Searching crystals that contain mercury for a crystal with a target effective hole mass

Among 17 crystals that contain mercury, I searched for one whose effective hole mass is 1.25 mₑ to within 0.04 mₑ. Each candidate was calculated separately with PBE+D3(BJ) in GPAW.

From earlier calculations I already have the band gap for every candidate, as shown in the following table.

| candidate | structure | band gap (eV) |
|---|---|---|
| HgPbI4 | P3m1 | 1.238 |
| CdHgCl4 | C2/m | 2.404 |
| ZnHgI4 | P-4m2 | 1.585 |
| TiHgBi2O6 | P4mm | 1.862 |
| MgHgBr4 | P-4m2 | 2.059 |
| MgHgI4 | P2_1/m | 1.659 |
| HgPb2I6 | P3m1 | 1.310 |
| Zn2HgTe3 | P6_3mc | 0.348 |
| ZnHgS2 | P3m1 | 0.496 |
| CdHgBr4 | C2/m | 1.871 |
| Cd2Hg2I5Cl3 | Pmm2 | 1.258 |
| CdHgI4 | P-4m2 | 1.506 |
| Rb2HgF4 | I4/mmm | 1.972 |
| HgO | Pnma | 1.139 |
| HgI2 | P4_2/nmc | 1.125 |
| Hg2PbSeS2 | I-4m2 | 0.558 |
| ZnCdHgS3 | P3m1 | 0.565 |

Earlier results for crystals that contain mercury link the two properties: a larger band gap mostly means a larger effective hole mass. I pick the candidate accordingly.

I began with ZnHgI4, whose effective hole mass I calculated as 0.57 mₑ. Since the value falls short of the target, I took CdHgCl4, whose band gap is larger at 2.404 eV. The result was 1.27 mₑ. With this result inside the tolerance, I have found the crystal, after two runs.